# Finding the biaxial strain in the (001) plane that gives HfTi3O8 (C2/m) a chosen band gap

This part searches for a value of the biaxial strain in the (001) plane that brings the band gap of HfTi3O8 (C2/m) to 3.30 eV. Results within 0.01 eV count as a match. The method is HSE06, and the program is VASP. Before these calculations, all structures were relaxed with PBE. Runs are possible only at the following settings: 0, +1.2, +2.4 and +3.6 %.

The first run, at +1.2 %, gives 3.35 eV.

This value is too high. One run does not show which way to go. So a second run is made at +2.4 %. It gives 3.30 eV.

This is within the tolerance. The search is complete.